## Selecting from crystals that contain aluminium by Young's modulus

The question is which of 8 crystals that contain aluminium has a Young's modulus of 232.49 GPa to within 10.00 GPa. The Young's modulus is obtained candidate by candidate from r2SCAN calculations in the unnamed plane-wave code. We begin from the formation energies obtained in earlier calculations, shown for each candidate in the table that follows.

| candidate | formation energy (eV/atom) |
|---|---|
| AlGaBi2 (P3m1) | 0.00 |
| Al3W2 (I4/mmm) | 0.07 |
| Al2O3 (R-3c) | -3.31 |
| YAl3N4 (Pm-3m) | -1.09 |
| Sc4AlRu3 (Im-3m) | -0.58 |
| YAl2N3 (P-3m1) | -1.35 |
| TiAl3 (I4/mmm) | -0.45 |
| Al5Ga3As4N4 (Cm) | -0.30 |

For crystals that contain aluminium, earlier results indicate that the formation energy and the Young's modulus mostly move in opposite directions, with a higher formation energy going with a lower Young's modulus. We let this guide the search. We start with Al5Ga3As4N4 and obtain a Young's modulus of 119.88 GPa. Since the result is below the target, we turn to a crystal with a lower formation energy, namely YAl2N3 (-1.35 eV/atom). It gives 319.83 GPa. A linear estimate based on the last two results gives a formation energy of about -0.89 eV/atom, and YAl3N4, with -1.09 eV/atom, is closest among the remaining candidates. Its result is 408.63 GPa. With YAl3N4, the value moved away from the target instead of towards it, which shows that the formation energy is not the only factor. We continue the search. Since the result is above the target, we turn to a crystal with a higher formation energy, namely TiAl3 (-0.45 eV/atom). It gives 227.22 GPa. This crystal satisfies the target of 232.49 GPa, which ends the search.